The task is to find the biaxial strain in the (100) plane at which Al2GaInN4 (P-42m) has a minimum direct gap of 1.784 eV, to within 0.020 eV. The calculations use LDA in VASP 6.6.1. We can only run the calculation at the following settings: 0, +1.5, +3 and +4.5 %.

The first run, at +1.5 %, gives 1.928 eV. That is too high, and from a single run we cannot tell which way to go. A second run at 0 % gives 2.079 eV. Drawing a straight line through the last two points, we expect the target at about +2.9 %. At +3 %, the nearest setting we can use, the result is 1.791 eV. This is close enough to 1.784 eV, so the search is complete after three runs.